Aim: to find which of 12 crystals of space group P-6m2 has a density of 3.356 g/cm³, within 0.300 g/cm³. The density is calculated with PBE in SIESTA, one candidate at a time. For each candidate the mean atomic mass is known in advance. The table gives these values.

```
candidate,mean atomic mass (u)
SrCdSi,76
HfMo2N3,69
AlGaIn2Se6,80
HfWN2,98
HfMoN2,76
LiNi6P4,44
K2Zn2CO,39
CuPd2Sn,99
Zr7Nb2,92
La2Co2I,105
Ti7Nb2,58
Hf7Nb2,159
```

The choice is guided by earlier results for crystals of space group P-6m2: in most of them, a higher mean atomic mass is accompanied by a higher density.

The search starts with SrCdSi, which gives 4.614 g/cm³.

Above target. Next: HfMo2N3, lower mean atomic mass (69 u). Result: 10.578 g/cm³.

The result for HfMo2N3 moved away from the target, contrary to the working rule, so the mean atomic mass is not all that counts. The search continues. Since the value lies above the target, K2Zn2CO is chosen for its lower mean atomic mass of 39 u. Its result is 3.491 g/cm³.

This is the crystal that was sought, and the search ends.